# Selecting from crystals that contain bromine by effective electron mass

We now ask which of 17 crystals that contain bromine has an effective electron mass of 0.404 mₑ, within 0.010 mₑ, calculating the effective electron mass for one candidate at a time with PBEsol in Quantum ESPRESSO.

Each candidate's band gap is already available from earlier calculations, and the table below sets these values out.

| candidate | band gap (eV) |
|---|---|
| K2Na2Br2O (I4/mmm) | 1.137 |
| Hg2IBr (I4mm) | 1.443 |
| K5Br2Cl3 (Immm) | 4.578 |
| Cu4Br3Cl (P-43m) | 0.451 |
| RbAgBr2 (P-3m1) | 2.065 |
| Na2TeBr6 (Fm-3m) | 1.657 |
| Cs2AgBiBr6 (Fm-3m) | 1.097 |
| Cd3Br4F2 (I4/mmm) | 1.698 |
| Li5BrCl4 (Immm) | 5.503 |
| Li3Ag3BrCl5 (P3m1) | 1.412 |
| LiAg2Br3 (Cmmm) | 0.729 |
| CsRbSnI3Br3 (C2) | 0.615 |
| KLi3Br4 (Pm-3m) | 4.119 |
| Cs3LiBr4 (Pm-3m) | 3.482 |
| RbCdBr3 (cubic perovskite) | 0.670 |
| Zn2CdBr4F2 (I4/mmm) | 1.450 |
| CaMgAsBr (Pmm2) | 0.998 |

Among crystals that contain bromine, a larger band gap has mostly gone together with a larger effective electron mass in earlier results. We use this trend to decide which candidate to try next.

The search opens with Hg2IBr, whose calculated effective electron mass is 0.230 mₑ.

Since the value is too low, the search turns to a larger band gap, choosing K5Br2Cl3 (4.578 eV). It gives 0.406 mₑ.

That falls within the tolerance, so the search ends here with this crystal after two runs.